The task was to identify, among 15 films that contain aluminium, a crystal with an ionisation energy of 6.92 eV ± 0.08 eV. I calculated candidates one by one using LDA in GPAW. The table below gives the band gap of each candidate, taken from earlier calculations.

```
candidate         crystal structure    film  band gap (eV)
Al2O3(001)                     C2/m  10.9 Å           2.93
YScAlN3(11-20)                 P3m1   4.7 Å           0.58
GaAlAs2(11-20)                  R3m   4.0 Å           1.65
AlGaInAs3(11-20)               P3m1   6.1 Å           0.26
AlGaSbAs(11-20)                P3m1   4.1 Å           1.57
AlAgTe2(110)                  I-42d  11.0 Å           1.36
ScAlN2(11-20)                 P-6m2   3.5 Å           1.20
NaAlSeS(11-20)                  R3m   9.0 Å           1.79
AlGa2Sb3(11-20)                P3m1   4.3 Å           1.08
Ga3AlAs4(010)                    Cm   6.0 Å           0.80
Al2GaAsP2(11-20)               P3m1   3.9 Å           1.93
AlInCu2O4(010)                 C2/m   6.0 Å           0.54
AlIn2SbAs2(100)                Imm2   8.5 Å           0.85
Al2In2As3P(010)                  Cm  10.2 Å           0.81
AlInAsP(11-20)                  R3m   4.0 Å           1.79
```

I guide the choice by a trend seen in earlier results for films that contain aluminium: those with a larger band gap mostly have a higher ionisation energy.

1. I started with Ga3AlAs4(010) and obtained 5.55 eV.
2. The result is below the target. Next came Al2GaAsP2(11-20), with a larger band gap of 1.93 eV, which gave 5.94 eV.
3. Since the value falls short of the target, I took Al2O3(001), whose band gap is larger at 2.93 eV. The result was 6.90 eV.

This crystal is the one I was looking for.